The question was at which pressure the volume per atom of SiGe (zinc blende) reached 20.86 Å³, within 0.07 Å³. We answered it with PBEsol calculations in Quantum ESPRESSO. Runs were possible only at 0, 1.5, 3, 4.5 and 6 GPa.

A first run at 0 GPa came out at 21.23 Å³. Pressure lowers the volume per atom. The value so far was too high, so this fixed the side to search. We ran 1.5 GPa and obtained 20.86 Å³. The target was 20.86 Å³, and this result fell within the tolerance. The search ended.